Calculations with MACE-MPA-0 in MACE 0.3.16 were used to determine the share of Ti replaced by Hf for which TiO2 (P4_2/mnm) reaches a mean nearest-neighbour distance of 2.065 Å, within 0.010 Å. Calculations are available only at 0, 25, 50, 75 and 100 %, so the answer is limited to these settings.

The search began at 25 %, where the value is 1.975 Å. Since the value is too low and one run cannot tell which way to go, we checked 0 % as well and found 1.960 Å. That step went the wrong way, so we moved to 50 %, on the other side, which gives 1.983 Å. The last step helped but did not go far enough, so 75 %, further along, came next and gave 2.030 Å. By a linear estimate from the last two results the target lies near 94 %, so the next run was at 100 %, the closest available, giving 2.097 Å. The search ends without a match. The settings 75 % and 100 % are neighbours, and the target of 2.065 Å falls between their results, yet both miss the tolerance. The closest result, 2.097 Å, comes from 100 %. Interpolating linearly between the two suggests about 88 %.

The table below lists all runs described above, in the order in which they were made.

| share replaced (%) | mean nearest-neighbour distance (Å) |
|---|---|
| 25 | 1.975 |
| 0 | 1.960 |
| 50 | 1.983 |
| 75 | 2.030 |
| 100 | 2.097 |